The aim was to find the biaxial strain in the (010) plane that brings the density of Co2NiPtSi4 (Pm) to 8.03 g/cm³, within a tolerance of 0.01 g/cm³, on the basis of vdW-DF-C09 calculations carried out in SIESTA 5.4.2. Runs can be carried out only at -1, 0, +1 and +2 %, with no intermediate settings.

Starting at 0 %, we obtain 7.98 g/cm³.

With the current value too low, the choice of the next setting follows from the fact that stretching a crystal usually lowers its density. Accordingly, -1 % is calculated next and yields 8.03 g/cm³. This agrees with the target of 8.03 g/cm³ within the tolerance, and the search therefore ends here.